**Screening crystals that contain germanium for a target Debye temperature**

We search 10 crystals that contain germanium for one with a Debye temperature of 344.76 K, give or take 20.00 K, running SevenNet-0 in SevenNet for one candidate at a time. Known beforehand for all candidates, the mean atomic mass is:

| candidate | mean atomic mass (u) |
|---|---|
| Na2ZnGeO4 (C222_1) | 31.00 |
| ScNiGe (P-62m) | 58.76 |
| Mg2HfGeO6 (R3) | 39.57 |
| SiGe2SnO8 (P-1) | 35.00 |
| GeSn2Pb (Pmm2) | 129.31 |
| ZrSi2GeN4O2 (P1) | 30.80 |
| HfGeO4 (P-42_1m) | 52.52 |
| CdGeAs2 (I-42d) | 83.72 |
| K2BaGeO4 (I-4) | 44.02 |
| ZrSi3Ge2N8 (C2) | 30.91 |

Among crystals that contain germanium, a higher mean atomic mass mostly goes with a lower Debye temperature, according to earlier results. The search uses this to pick candidates.

First candidate: CdGeAs2. Its Debye temperature comes out at 171.42 K. Below target, so a lower mean atomic mass is next: ScNiGe (58.76 u) gives 329.99 K. This crystal is the one the search looks for, so it stops here.